The aim is to find the biaxial strain in its plane at which CuTe (single layer) has a work function of 4.50 eV, within 0.01 eV. The work function is calculated with PBEsol in GPAW 26.7.0. Calculations are available only at 0, +0.5, +1 and +1.5 %.

A first calculation at +1.5 % gives 4.54 eV. The value from the first run, at the end of the range, is too high. The search therefore continues on the one remaining side with +1 %, which yields 4.49 eV. This meets the target of 4.50 eV within the tolerance, and no further runs are needed. Interpolating between the runs gives about +1.100 % for exactly 4.50 eV.